Share of Zr replaced by Hf as a control on the volume per atom of ZrN (rock salt)

This search looks for the share of Zr replaced by Hf that brings the volume per atom of ZrN (rock salt) to 11.46 Å³ within 0.02 Å³. All runs use PBEsol in Quantum ESPRESSO. Runs are possible at 0, 25, 50, 75 and 100 % only, so the answer has to be one of these settings.

Starting at 100 %, the calculation gives 11.37 Å³.
A value below the target came from the very first run, which used an extreme setting. Only the settings on the opposite side are left, and 75 % is tried next, giving 11.47 Å³.
Here the target of 11.46 Å³ is met within the tolerance, after two runs in total.
Exactly 11.46 Å³ would, by interpolation between the runs, correspond to about 77.5 %.